Our task is to find the biaxial strain in the (0001) plane that brings the minimum direct gap of Al2O3 (R-3c) to 6.980 eV, within 0.050 eV. Each trial is a calculation with rSCAN, run in GPAW. A different method, PBE, was used to relax the structures first. Not every setting can be computed. The runs are limited to -2, -1, 0, +1 and +2 %.

The search begins at 0 %, and this run gives 6.729 eV. We are below the target so far. To learn which way to go, we calculate at −1 % as well, which gives 6.955 eV. This meets the target of 6.980 eV within the tolerance. The search took two runs.